A search among films with (001) faces that contain silicon for a crystal with a given work function

Aim of this experiment: find, among 16 films with (001) faces that contain silicon, one with a work function of 3.995 eV (tolerance 0.030 eV). Method: r2SCAN in the unnamed plane-wave code, one candidate after the other. For each candidate, the mean nearest-neighbour distance is known from previous calculations, as listed here.

\begin{tabular}{lrrr}
\hline
candidate & crystal structure & film & mean nearest-neighbour distance (Å) \\
\hline
TiSi2(001) & Fddd & 6.4 Å & 2.53 \\
AlFe4Si2(001) & – & 10 Å, Si at the surface & 2.43 \\
CoNi3Si4(001) & – & 11 Å, Co at the surface & 2.25 \\
Ti3V2Si10(001) & – & 11 Å, V at the surface & 2.46 \\
ZrSi2(001) & Cmcm & 9.2 Å & 2.53 \\
ZrSi(001) & Pnma & 10.6 Å & 2.57 \\
TiSiGe(001) & C2/c & 10.8 Å & 2.53 \\
Ni2SiGe(001) & P2\_1 & 9.2 Å & 2.29 \\
RuSi(001) & P2\_13 & 7.1 Å & 2.41 \\
CoNiSiGe(001) & P2\_1/m & 11.7 Å & 2.27 \\
TiMo2Si6(001) & C222 & 13.0 Å & 2.50 \\
BaSi2(001) & P4\_332 & 8.3 Å & 2.66 \\
TiNiSi(001) & Pnma & 10.4 Å & 2.38 \\
BaPt4Si4(001) & I4/m & 6.9 Å & 2.47 \\
AlPd4Si3(001) & – & 12 Å, Al at the surface & 2.42 \\
W2MoSi6(001) & C2/m & 17.9 Å & 2.55 \\
\hline
\end{tabular}

The choice is guided by earlier results for films with (001) faces that contain silicon. In those, crystals with a larger mean nearest-neighbour distance mostly show a smaller work function. We begin with RuSi(001). Result: 4.645 eV. Since we are above the target, we move to a larger mean nearest-neighbour distance. W2MoSi6(001), at 2.55 Å, gives 3.974 eV. This crystal is therefore the one we were looking for, and the search ends after two runs.